The elastic constant C44 of 12 crystals of space group R-3m that contain palladium is to be calculated with MACE-MPA-0 in MACE, one candidate at a time, until one meets 11.11 GPa within 2.00 GPa. For each candidate, the formation energy has already been calculated, and these values are collected in the following table.

```
candidate	formation energy (eV/atom)
Co2NiPd	0.0583
InAgAuPd	-0.2284
Li2Pd3SN8	0.8984
In2Au3Pd3	-0.2847
Co4Ag3Pd	0.3699
Ni4CuPdSn2	-0.1878
Li2Pd3Se8S	-0.3059
Cd2Ag4AuPd	-0.0987
Pd2Pt3	-0.0318
Co4AgPd3	0.2053
NaPd2O3	-0.8925
Ni3Pd2	0.0743
```

Previous results for crystals of space group R-3m that contain palladium suggest that their elastic constant C44 mostly rises with the formation energy, being higher where the formation energy is higher. This relation guided which candidates were tried.

1. The first candidate is Cd2Ag4AuPd, whose elastic constant C44 comes out as 15.29 GPa.
2. The result is above the target, so Ni4CuPdSn2, with a lower formation energy of -0.1878 eV/atom, is calculated next and gives 29.22 GPa.
3. Against the rule of thumb, the step to Ni4CuPdSn2 moved the result away from the target. The formation energy is therefore not all that matters, and we carry on. To bring the result down, we choose a crystal with a lower formation energy, Li2Pd3Se8S at -0.3059 eV/atom, which gives 6.29 GPa.
4. From the last two results, a linear estimate suggests a formation energy of about -0.2811 eV/atom. Among the remaining crystals, In2Au3Pd3 (-0.2847 eV/atom) lies nearest and gives 11.21 GPa.

The search thus ends with this crystal as the one that was sought.